Our aim was to tune the biaxial strain in the (0001) plane until the density of Co2Cu (P-3m1) came within 0.03 g/cm³ of 9.20 g/cm³. All runs were done in VASP with PBEsol. Our choice was restricted to the settings we could actually run, which were -2, -1, 0, +1 and +2 %.

The first run, at +1 %, gives 9.25 g/cm³. So far the value is too high. We know that stretching a crystal usually lowers its density, so the next step was +2 %, which gave 9.12 g/cm³. So the search ends without a match. The results for the neighbouring settings +1 % and +2 % bracket 9.20 g/cm³, but both are outside the tolerance. We report +1 %, which is closest with 9.25 g/cm³. A straight-line estimate between the two gives about +1.4 %.